Here the goal is a minimum direct gap of 0.99 eV, to within 0.05 eV, and the candidates are 11 crystals that contain sulfur. Using rev-vdW-DF2 in VASP, we calculate them one at a time. Previous calculations provide a starting point: the mean nearest-neighbour distance of each candidate, shown here.

```
candidate     structure  mean nearest-neighbour distance (Å)
WTeS             P6_3mc                               2.5346
ZrHfS4             C2/m                               2.5464
Pb4Sb2Te2S5        R-3m                               2.9684
NbS3                P-1                               2.2613
CdS              P3_221                               2.5400
Ge2Sn2TeSe2S         Pm                               2.6389
BeS               P-3m1                               2.0883
Zr2Se3S              Cm                               2.6274
WMoS4             P-3m1                               2.4129
GeSnS2           P4/nmm                               2.6508
PbSnS2             P3m1                               2.7876
```

Previous results give us a rule of thumb for crystals that contain sulfur. When their mean nearest-neighbour distance is larger, their minimum direct gap is mostly smaller, and this guides the choice.

1. The search begins with ZrHfS4, giving 0.79 eV.
2. That falls short of the target, which points to a smaller mean nearest-neighbour distance. The choice is WTeS, with a mean nearest-neighbour distance of 2.5346 Å, and it comes out at 1.53 eV.
3. That is too high, so the next pick has a larger mean nearest-neighbour distance: CdS, at 2.5400 Å. It gives 1.02 eV.

That matches the target of 0.99 eV, so this crystal is the one the search was after.